## Determination of the pressure at which NbBr2Cl2 (Cm) attains a prescribed lattice parameter a

For NbBr2Cl2 (Cm), the pressure is sought at which the lattice parameter a amounts to 11.414 Å, with a tolerance of 0.050 Å. Calculations with PBE+D3(BJ) in GPAW 26.7.0 serve to find it. The settings open to calculation are restricted to 0, 1.5, 3 and 6 GPa.

The first run, at 0 GPa, gives 12.082 Å.

The value obtained so far is too high. Since pressure usually shortens the lattice parameters, the next run is made at 3 GPa, which gives 11.441 Å.

This value lies within the tolerance of the target, so the search is concluded after two runs.